# Effect of pressure on the density of Ba2ZrTiO6 (P4/mmm)

The aim is to find the pressure at which the density of Ba2ZrTiO6 (P4/mmm) reaches 6.59 g/cm³, within 0.03 g/cm³. This is determined by calculations with PBEsol in VASP. Runs are restricted to the settings 0, 4, 8, 12 and 16 GPa.

A first calculation at 16 GPa gives a value of 6.71 g/cm³.

At this stage the result was too high. It is known that pressure raises the density. Accordingly, the search moved to 8 GPa, where the calculated value was 6.47 g/cm³.

Drawing a straight line through the two latest results gives about 12.0 GPa for the target. The run is made at 12 GPa, the nearest available setting, and yields 6.59 g/cm³.

This result lies within the tolerance, and the search ended.